This section searches 13 crystals of space group Pmm2 for one with a volume per atom of 14.8 Å³. A deviation of 0.4 Å³ is allowed. Each candidate is calculated separately with PBE in VASP. For all candidates, the mean atomic mass is already available. The following table lists it.

```
candidate	mean atomic mass (u)
AgRh3B4	57
V3Al2Mo3	62
Al4CoCu2Pt	61
LiZrNbAu	97
ZrSiSnC	63
Cd4TeSe3	102
CuAg2Sn	99
KNb2BiO6	53
TiNbV2Si8	39
CsRbNa4B2O6	31
MgZn3O4	36
Al3Ga3As5N	57
NiAg3	96
```

We use a trend to guide the search. For crystals of space group Pmm2, earlier results link a higher mean atomic mass to a larger volume per atom in most cases.

The first candidate is Cd4TeSe3. Its volume per atom comes out as 31.3 Å³.

The value lies above the target. A crystal with a lower mean atomic mass is therefore next. This is CsRbNa4B2O6, at 31 u. The result is 14.7 Å³.

This crystal meets the target. No further candidates need to be checked.